Choice of biaxial strain in the (001) plane for a required mean nearest-neighbour distance in Nb2AlCu (Pmmm)

Task: find the biaxial strain in the (001) plane at which the mean nearest-neighbour distance of Nb2AlCu (Pmmm) reaches 2.7280 Å, within 0.0030 Å. Calculations use r2SCAN in VASP. The calculations cover -1, 0, +1 and +2 %. No other settings are available.

Start at +2 %. Result: 2.7065 Å. Run one was made at an extreme setting and came out too low. That leaves settings on one side only. +1 % is next, with a result of 2.7281 Å. The result is close enough to 2.7280 Å. The search ends here, after two runs.